Biaxial strain in the (001) plane as a control on the mean nearest-neighbour distance of SrTl2PbI6 (C2/m)

The aim here is to find the biaxial strain in the (001) plane at which SrTl2PbI6 (C2/m) attains a mean nearest-neighbour distance of 3.262 Å, to within 0.002 Å. The mean nearest-neighbour distance is computed with PET-MAD-S 1.6 in UPET 0.3.1. It should be kept in mind that the calculations were restricted to -4.5, -3, -1.5 and 0 %.

Starting at −1.5 %, the result is 3.287 Å. The current value is too high, and the physics offers a clear guide here: stretching a crystal usually moves its atoms apart. Following this, the search turns to −3 %, where the value is 3.275 Å.

The last two runs, joined by a straight line, point to roughly −4.6 %. At −4.5 %, the closest setting available, the value is 3.262 Å. The value falls within the tolerance, and the search stops here, having used three runs.